Here the task was to find, among 14 crystals of four elements, a crystal with a density of 6.54 g/cm³ (tolerance 0.10 g/cm³). We worked through them one by one with LDA calculations in CP2K.

This was the mean atomic mass we already knew for each candidate:

| candidate | mean atomic mass (u) |
|---|---|
| ZnSnTeSe (Pm) | 97.7 |
| AlInCu2O4 (P-3m1) | 41.6 |
| Zr2TiSi3O12 (P2) | 28.1 |
| MgZnHgS3 (P3m1) | 64.4 |
| ZrCdCu2Te4 (Aem2) | 105.1 |
| InB3P2N2 (P-6m2) | 29.7 |
| Cd4SnTe2S3 (I4mm) | 92.0 |
| CaZnSnO3 (P4mm) | 45.4 |
| AlGaIn2P4 (R3m) | 56.3 |
| Ca6GeSnO2 (P4/mmm) | 46.4 |
| Mg2ZnGeO4 (P4/mmm) | 31.3 |
| GaInTeSe (Pbcm) | 97.8 |
| InCuSeS (Cc) | 72.3 |
| Al3In2BN6 (P3m1) | 33.8 |

Earlier work on crystals of four elements had shown that a higher mean atomic mass mostly meant a higher density, so we chose accordingly.

1. We picked CaZnSnO3 to start with, and it came out at 5.11 g/cm³.
2. The value was too low. Next came Cd4SnTe2S3, a crystal with a higher mean atomic mass (92.0 u), and it gave 6.56 g/cm³.

That result met the target, and we were done after two runs.